### FeNi5 (P-3m1) and strain along [0001] under uniaxial stress: a step-by-step search for a wanted volume per atom

Here we search for the strain along [0001] under uniaxial stress that brings the volume per atom of FeNi5 (P-3m1) to 10.752 Å³, to within 0.020 Å³. Each trial is a calculation with PET-OMat-S in UPET. Only -2.4, -1.2, 0, +1.2 and +2.4 % are available as settings for the runs, and any answer must be chosen from among them.

To get started, we calculate at 0 % and obtain 10.905 Å³. With a value that is too high, we can use what physics tells us to pick the next setting. In this case stretching a crystal usually gives it more volume, which points toward -1.2 %, and that setting gives 10.832 Å³.

If we draw a straight line through the two most recent results, it meets the target near -2.5 %. We therefore run at -2.4 %, the closest available setting, and get 10.757 Å³. The result lies within the tolerance, which means the search is finished. Reaching 10.752 Å³ took three runs.